YScIn2N4 (Fmmm): finding the strain along [010] under uniaxial stress that gives a target volume per atom

At which strain along [010] under uniaxial stress does the volume per atom of YScIn2N4 (Fmmm) come to 13.323 Å³, within 0.010 Å³? This is determined here by calculations with PET-OMat-S, carried out in UPET. Only the settings -1.5, 0, +1.5 and +3 % were available for the runs.

We start at +1.5 %, where the calculation yields 13.225 Å³.
At this point the result is too low. It is known that stretching a crystal usually gives it more volume. This points the search toward +3 %, where the value is 13.323 Å³.
This is within the tolerance of the target, so the search ends here.